# SiBPN4 (R3): choosing the biaxial strain in the (10-10) plane to reach a given band gap

This section determines the biaxial strain in the (10-10) plane at which SiBPN4 (R3) has a band gap of 5.10 eV, to within 0.03 eV, using sX-LDA calculations in VASP 6.6.1. The geometry of each crystal comes from a prior relaxation with r2SCAN. I could run the calculations only at the following settings: 0, +1.5, +3 and +4.5 %.

My first calculation was made at 0 % and gave 5.33 eV. At the extreme setting used first, the result came out too high. This left settings on one side only, and the following run, at +3 %, gave 5.03 eV.

Because the target lies between the results for 0 % and +3 %, the next setting was +1.5 %, giving 5.19 eV. This search found no suitable setting. For the neighbouring settings +1.5 % and +3 %, the results lie on either side of 5.10 eV, each outside the tolerance. I take +3 %, at 5.03 eV, as the closest, and linear interpolation suggests about +2.3 %.